The question addressed here is which of 11 crystals of space group P-4m2 reaches an elastic constant C12 of 40 GPa, allowing a deviation of 2 GPa. Candidates were calculated singly with MACE-MPA-0+D3(BJ) in MACE 0.3.16. The table below gives, for each candidate, the volume per atom obtained in earlier calculations.

```
candidate,volume per atom (Å³)
GaIn3Sb2As2,30.2
YGaN2,14.6
GaInAs2,25.8
AlBP2,15.1
In2SbP,30.1
InAgSe2,27.8
LiInSe2,25.4
Al2GaInP4,21.5
YInN2,17.1
YScN2,16.1
NbGaO4,10.5
```

In earlier results for crystals of space group P-4m2, crystals with a larger volume per atom have mostly shown a lower elastic constant C12. This observation is used to choose among the candidates.

1. The first candidate is GaInAs2, whose elastic constant C12 comes out as 25 GPa.
2. To raise the result, a candidate with a smaller volume per atom is needed. LiInSe2, at 25.4 Å³, gives 18 GPa.
3. With LiInSe2, the result departed from the target despite the rule of thumb. Other factors besides the volume per atom evidently play a part, and the search goes on. As the result falls short of the target, the search moves to a smaller volume per atom. The next candidate, Al2GaInP4 (21.5 Å³), yields 41 GPa.

This crystal meets the target within the tolerance and is the one sought.